So, for Zr4CN3 (R-3m): which biaxial strain in the (0001) plane brings its density to 7.102 g/cm³, to within 0.020 g/cm³? We'll work it out with PBEsol, using VASP. The runs are limited to -2.4, -1.2, 0, +1.2 and +2.4 %, with nothing in between.

We start at 0 % and get 7.212 g/cm³.
We know that stretching a crystal usually lowers its density. With the current value too high, the sensible next step is +1.2 %, and that gives 7.104 g/cm³.
This is close enough to 7.102 g/cm³, within the tolerance, so the search is done after two runs.